The goal is a band gap of 4.318 eV, within 0.060 eV, and the candidates are 11 crystals that contain indium. Calculations with PBE+D3(BJ) in CP2K 2026.2 are done for one candidate at a time. Before these calculations, the structures were relaxed with PBE.

Below is a table of the candidates and their known mean atomic mass.

| candidate | structure | mean atomic mass (u) |
|---|---|---|
| GaIn4P5 | R3m | 68.39 |
| CuInS2 | P3m1 | 60.62 |
| Al8GaInP10 | Cm | 35.51 |
| In4CdAs4Se | R3m | 95.03 |
| GaInO3 | R32 | 46.51 |
| InP3O9 | Cc | 27.06 |
| InP | zinc blende | 72.90 |
| Al8GaInAs10 | Cm | 57.48 |
| GaIn4Sb5 | R3m | 113.78 |
| In8Sb4As3P | P3m1 | 103.83 |
| AlGaInAs3 | Imm2 | 72.72 |

The selection is guided by a trend seen in earlier results for crystals that contain indium: a higher mean atomic mass mostly comes with a smaller band gap.

We start with GaIn4Sb5, which gives 0.000 eV.

This is too low, so the next candidate has a lower mean atomic mass: Al8GaInP10, whose mean atomic mass is 35.51 u. It gives 1.556 eV.

Since the value is too low, the next choice is InP3O9, with a lower mean atomic mass of 27.06 u. The result is 4.288 eV.

This crystal meets the requirement, and the search ends here.